Minimum direct gap of Ga3AlN4 (Cm) as a function of shear strain between [001] and [010], and where it meets the target

The question here is at which shear strain between [001] and [010] the minimum direct gap of Ga3AlN4 (Cm) reaches 2.522 eV, within 0.007 eV. I answered it with LDA calculations in VASP 6.6.1. I should say that runs are possible at 0, +1.5, +3 and +4.5 % and at nothing in between.

The first run, at +1.5 %, gave 2.571 eV. This is above the target, but a single run doesn't show which way to move. A second run at +3 % gave 2.520 eV. This result is close enough to 2.522 eV, so no further runs are needed. The search took two runs in total.